Suppose we need the in-plane stress of TiO2 (I4_1/amd) to be -8.083 GPa, within 0.800 GPa. We find the biaxial strain in the (001) plane that achieves this by calculating with PBEsol in VASP at one setting after another. The calculations can only be run at the following settings: -3, -1.5, +1.5 and +3 %.

A first run at -1.5 % returns -4.075 GPa. The result so far is too high. Since more stretching needs more tensile stress, the next setting should lie on the side that corrects this, so we ran -3 %, which gave -8.049 GPa. This meets the target within the tolerance, and the search stops here. All together, two runs were made.